# Which thickness of a film with (10-10) faces sets the minimum direct gap of InSb (wurtzite) to a given value

Question: at what thickness of a film with (10-10) faces does the minimum direct gap of InSb (wurtzite) reach 0.6 eV, within 0.1 eV? I answered this with PBE calculations in GPAW. Only 4.1, 8.1, 12.2 and 16.2 Å can be run, and nothing in between.

A first run at 4.1 Å yields 1.5 eV. Result of the first run is too high, and it was taken at the outermost setting. The search therefore continues on the only side left, with 12.2 Å, giving 0.6 eV. That is close enough to 0.6 eV to be within the tolerance, so no further runs are needed.